Among 10 films that contain antimony, the search is for a crystal with an electron affinity of 4.03 eV, allowing 0.06 eV. Each candidate's electron affinity is computed in turn with PBEsol in VASP 6.6.1. The table below lists the candidates together with their band gap, as obtained in earlier calculations.

```
candidate         crystal structure                    film  band gap (eV)
Al2SbP(11-20)                  P3m1                   6.1 Å          0.457
In3Sb2P(010)                   Imm2                  20.1 Å          0.162
KSbS2(001)                     C2/c                   8.8 Å          1.189
Ga2SbP(11-20)                  P3m1                   4.1 Å          1.489
Al4InSb4P(100)                  I-4                  14.4 Å          0.531
InBSbN(11-20)                  P3m1                   7.2 Å          0.201
Ga2BiSb(110)                      –  9 Å, Sb at the surface          0.255
Li9BiSb2(001)                  Immm                  13.9 Å          0.789
YbMg2Sb2(0001)                P-3m1                  14.8 Å          1.012
CaZnCdSb2(11-20)               P3m1                   9.1 Å          0.702
```

Earlier results for films that contain antimony show that those with a larger band gap mostly have a smaller electron affinity, and this guides the choice among the candidates. The first candidate is Al4InSb4P(100), whose electron affinity comes out as 4.42 eV. With the value above the target, YbMg2Sb2(0001) is chosen for its larger band gap of 1.012 eV. Its result is 2.82 eV. A linear estimate from the last two results gives a band gap of about 0.648 eV. CaZnCdSb2(11-20) is nearest among those left. Its band gap is 0.702 eV, and it gives 3.38 eV. The search ends without a candidate to propose. Its guiding rule and the values computed so far narrow the band gap of the desired crystal to the range from 0.531 eV to 0.702 eV, and no candidate left untried falls inside it. Of the crystals examined, Al4InSb4P(100) came closest, at 4.42 eV.